This section searches 11 crystals of space group P4/mmm that contain copper for a degree of spin polarisation near the Fermi level of 31.22 %, with a tolerance of 2.00 %. We compute the degree of spin polarisation near the Fermi level of one candidate after another with PBEsol in GPAW. Earlier calculations give the mean nearest-neighbour distance of each candidate, as the following table lists.

\begin{tabular}{lr}
\hline
candidate & mean nearest-neighbour distance (Å) \\
\hline
Sc2V2CoCu & 2.645 \\
AlCo2Cu & 2.434 \\
Ca2FeCuO4 & 2.044 \\
ScVCu2 & 2.616 \\
TiCu2Au & 2.634 \\
CoCu3 & 2.473 \\
BaMnCu2 & 2.674 \\
FeCuPt2 & 2.638 \\
ScTiCu2 & 2.663 \\
Co7Cu & 2.455 \\
NiCu2Ru & 2.511 \\
\hline
\end{tabular}

The choice of the next candidate follows a trend seen in earlier results for crystals of space group P4/mmm that contain copper: a larger mean nearest-neighbour distance mostly comes with a lower degree of spin polarisation near the Fermi level.

1. The search starts with CoCu3. Its degree of spin polarisation near the Fermi level is 57.66 %.
2. Since the result exceeds the target, the next candidate has a larger mean nearest-neighbour distance. We take BaMnCu2 (2.674 Å) and find 31.71 %.

With this crystal the search reaches its goal. It takes two runs in all.